At which biaxial strain in the (001) plane does GaAlN2 (Cm) reach a density of 4.80 g/cm³, to within 0.01 g/cm³? This is settled by r2SCAN calculations run in VASP 6.6.1. Only -2.4, -1.6, -0.8 and 0 % are available as settings for the runs.

Run 1, at 0 %, comes out at 4.75 g/cm³.

Because stretching a crystal usually lowers its density, a value that is too low means stepping toward −0.8 %. Result: 4.80 g/cm³. That is within tolerance, so the search stops here.